Finding a crystal with a wanted minimum direct gap among crystals that contain indium

The question was which of 14 crystals that contain indium has a minimum direct gap of 0.4 eV, within 0.1 eV. The minimum direct gap had to be calculated with SCAN in VASP for one candidate at a time.

Below is the mean atomic mass of every candidate, which did not need to be calculated:

<table>
<tr><th>candidate</th><th>structure</th><th>mean atomic mass (u)</th></tr>
<tr><td>Al2InAsP2</td><td>I-4m2</td><td>50.9</td></tr>
<tr><td>ScInN2</td><td>R-3m</td><td>46.9</td></tr>
<tr><td>In2AsP</td><td>P-4m2</td><td>83.9</td></tr>
<tr><td>AlGaIn2As4</td><td>P-4m2</td><td>78.3</td></tr>
<tr><td>GaInSbP</td><td>P3m1</td><td>84.3</td></tr>
<tr><td>AlIn5P6</td><td>P-4m2</td><td>65.6</td></tr>
<tr><td>Al2GaInS6</td><td>P-3m1</td><td>43.1</td></tr>
<tr><td>GaIn3P4</td><td>P-43m</td><td>67.3</td></tr>
<tr><td>Y2AlInN4</td><td>P-4m2</td><td>47.0</td></tr>
<tr><td>LaAl2InO6</td><td>R32</td><td>40.4</td></tr>
<tr><td>In2BN3</td><td>P3m1</td><td>47.1</td></tr>
<tr><td>InI</td><td>Cmcm</td><td>120.9</td></tr>
<tr><td>AlGaInAs3</td><td>Imm2</td><td>72.7</td></tr>
<tr><td>InAlN2</td><td>R-3m</td><td>42.5</td></tr>
</table>

To choose the next candidate, I relied on earlier results for crystals that contain indium: those with a higher mean atomic mass mostly show a smaller minimum direct gap. Starting with AlIn5P6, I obtained a minimum direct gap of 1.3 eV. This value is too high. A higher mean atomic mass was called for, so I chose In2AsP, at 83.9 u, which gave 0.4 eV. At 0.4 eV, In2AsP meets the target of 0.4 eV, and no further runs were needed after two runs.